Which biaxial strain in the (0001) plane gives Cu (hcp) a density of 8.28 g/cm³, within 0.02 g/cm³? Runs with MACE-MPA-0 in MACE are used to find it. Runs are available only at 0, +1.5, +3 and +4.5 %.

The first run, at 0 %, gives 8.76 g/cm³.

So far the result is too high. Because stretching a crystal usually lowers its density, the search moved to +1.5 %. That run gave 8.59 g/cm³.

A straight line through the last two runs reaches the target at about +4.2 %. The nearest available setting is +4.5 %. It gives 8.27 g/cm³.

This value lies close enough to the target of 8.28 g/cm³. The search is complete.

The table below lists all runs described above, in the order in which they were made.

| strain (%) | density (g/cm³) |
|---|---|
| 0 | 8.76 |
| 1.5 | 8.59 |
| 4.5 | 8.27 |